**Screening crystals that contain iron by volume per atom**

Target: a volume per atom of 12.45 Å³, within 0.10 Å³, among 9 crystals that contain iron. Candidates were calculated one by one with r2SCAN in VASP 6.6.1.

The candidates with their known mean atomic mass:

```
candidate          mean atomic mass (u)
FeCo2NiB4 (Amm2)                     34
NaFeBi2O6 (R3)                       59
SrYFe2O5 (P4/mmm)                    41
MnAlFe2 (Heusler)                    48
Fe2CoSn (F-43m)                      72
TiInFeCo (F-43m)                     69
FeCu (WC type)                       60
TiFeO3 (R3c)                         30
FeH2SO5 (C2/c)                       19
```

For crystals that contain iron, earlier results show that a higher mean atomic mass mostly goes with a larger volume per atom. The choice of candidate follows this. The first candidate is NaFeBi2O6, with a volume per atom of 13.46 Å³. Too high. A lower mean atomic mass should help, so MnAlFe2 (48 u) comes next, giving 12.41 Å³. This crystal matches the target of 12.45 Å³, and the search stops.